For Zr3HfO8 (P1), the biaxial strain in the (001) plane yielding a density of 6.941 g/cm³ to within 0.010 g/cm³ is sought. MACE-MPA-0 calculations with MACE are used for this purpose. Only the settings -0.75, 0, +0.75 and +1.5 % were accessible to the calculations.

The search is started at 0 %, where 6.871 g/cm³ is obtained. The current value was too low. Given that stretching a crystal usually lowers its density, a run at −0.75 % was carried out, and 6.938 g/cm³ was found. The target of 6.941 g/cm³ is thus met within the tolerance, and no further runs were required.